Which of 10 films with (100) faces has a minimum direct gap of 5.50 eV, within 0.20 eV? Candidates are calculated one at a time with r2SCAN in the unnamed code.

For each candidate, the mean nearest-neighbour distance has been calculated before. These values are summarised in the table that follows.

| candidate | crystal structure | film | mean nearest-neighbour distance (Å) |
|---|---|---|---|
| TiWO5(100) | Pmn2_1 | 5.7 Å | 1.78 |
| ZrGeTe(100) | P4/nmm | 7.7 Å | 2.79 |
| BaAgSeF(100) | P4/nmm | 8.6 Å | 2.59 |
| Ca4P2O(100) | I4/mmm | 9.0 Å | 2.52 |
| Sr2GaSbO6(100) | I4/m | 5.5 Å | 1.99 |
| Li2GeO3(100) | Cmc2_1 | 14.5 Å | 1.79 |
| MgZn4O5(100) | C2/m | 4.3 Å | 1.87 |
| KAlBrF3(100) | – | 7 Å, Br at the surface | 1.97 |
| ScPO4(100) | I-4 | 5.7 Å | 1.61 |
| MgCdHg3S5(100) | Imm2 | 6.2 Å | 2.48 |

Earlier results are available for films with (100) faces. They show that the minimum direct gap mostly falls as the mean nearest-neighbour distance rises, so a larger mean nearest-neighbour distance points to a smaller minimum direct gap. This guides the selection.

Starting with Ca4P2O(100), the result is 1.13 eV.

Too low a result calls for a smaller mean nearest-neighbour distance. The candidate ScPO4(100), at 1.61 Å, gives 5.41 eV.

This crystal meets the target within the tolerance. The search is complete.